At which biaxial strain in the (0001) plane does the band gap of YAlO3 (R-3c) reach 5.524 eV, within 0.010 eV? Calculations with r2SCAN in VASP 6.6.1 answer this. Runs can only be done at 0, +0.75, +1.5 and +2.25 %. Nothing in between is available.

At +2.25 %, the first calculation yields 5.416 eV. Run 1 was at an end of the available range. The value was too low. The search continues on the one remaining side. Setting +1.5 % gives 5.526 eV. The target of 5.524 eV is met within the tolerance, and the search finishes after two runs.